The question is at which biaxial strain in the (010) plane the volume per atom of MgHf2O5 (Cmcm) reaches 13.59 Å³, within 0.02 Å³. Calculations with SevenNet-0 in SevenNet answer it. Calculations are available only at -1, -0.5, 0, +0.5 and +1 %, so the answer must be chosen from these settings.

The search begins at 0 % with a value of 13.50 Å³. Because stretching a crystal usually gives it more volume, a value that is too low calls for a move to +0.5 %. That setting gives 13.59 Å³. The target of 13.59 Å³ is thereby reached within the tolerance, after two runs in total.